Which of 10 crystals that contain sulfur has a mean nearest-neighbour distance of 2.5456 Å, within 0.0070 Å? I calculate the mean nearest-neighbour distance with LDA in VASP 6.6.1, one candidate at a time.

The mean atomic mass of each candidate is already known and is listed below.

| candidate | mean atomic mass (u) |
|---|---|
| ZrSnS4 (P2/m) | 56 |
| Tm4MgHgS8 (F-43m) | 83 |
| WMoTe2S2 (P-6m2) | 100 |
| ZrHfS4 (P-3m1) | 66 |
| Sb2S3 (C2/m) | 68 |
| Al2SeS (P3m1) | 41 |
| CdHgS2 (P3m1) | 94 |
| ZrTiCd2S2O4 (I4mm) | 49 |
| Zn5CdTe2Se3S (Cm) | 80 |
| Zn8Cd2TeSe4S5 (Pm) | 68 |

For crystals that contain sulfur, a higher mean atomic mass has mostly gone with a larger mean nearest-neighbour distance in earlier results, and this guided my choice. For ZrHfS4, the first candidate, I get 2.5238 Å. To bring the value up, I pick Zn8Cd2TeSe4S5, with a higher mean atomic mass (68 u), and get 2.3607 Å. The result for Zn8Cd2TeSe4S5 moved away from the target, against the rule of thumb, so the mean atomic mass is not all that counts. I continue the search. Since the value is below the target, I choose CdHgS2, whose mean atomic mass is higher at 94 u. Its result is 2.5091 Å. Drawing a straight line through the last two results, I expect the target at a mean atomic mass of about 100 u. WMoTe2S2, with 100 u, is nearest and gives 2.5495 Å. This is the crystal I was looking for.